Using CP2K 2026.2 with LDA, candidates from 13 films that contain gallium are calculated one by one until the electron affinity matches 4.77 eV within 0.04 eV. Before these calculations, the structures had been relaxed with another method, PBE. Before starting, look at the band gap of the candidates, which earlier calculations provide:

| candidate | crystal structure | film | band gap (eV) |
|---|---|---|---|
| GaInSbAs(100) | Pmm2 | 15.3 Å | 0.21 |
| Sc3GaN4(100) | I4/mmm | 9.0 Å | 0.86 |
| ScGaO3(001) | C2/m | 11.7 Å | 2.31 |
| Al2GaIn2As5(11-20) | R3m | 6.3 Å | 0.45 |
| Al2Ga2SbAs3(11-20) | R3m | 6.2 Å | 0.27 |
| AlGaPN(11-20) | P3m1 | 7.0 Å | 1.40 |
| AlGaInN3(11-20) | P3m1 | 8.2 Å | 0.77 |
| GaInAsP(100) | Pmn2_1 | 4.1 Å | 1.66 |
| AlGa2P3(010) | Imm2 | 5.8 Å | 0.35 |
| GaInTeSe(100) | C2 | 4.2 Å | 1.19 |
| GaIn3Sb4(010) | Cm | 6.9 Å | 0.23 |
| Ga6As5P(010) | Cm | 18.2 Å | 0.66 |
| Al2Ga3Sb3As2(11-20) | R3m | 6.4 Å | 0.20 |

The choice is guided by earlier results for films that contain gallium, where a smaller electron affinity is mostly found together with a larger band gap.

As a first candidate, ScGaO3(001) gives 4.66 eV. Too low. A smaller band gap is needed, so AlGaPN(11-20) (1.40 eV) is next, giving 4.02 eV. Against the rule of thumb, AlGaPN(11-20) takes the result further from the target. Clearly band gap is not the only factor, and the search continues. With the value below the target, Al2GaIn2As5(11-20) is chosen for its smaller band gap of 0.45 eV. It yields 4.79 eV. This crystal matches the target of 4.77 eV within the tolerance, so it is the one we were looking for.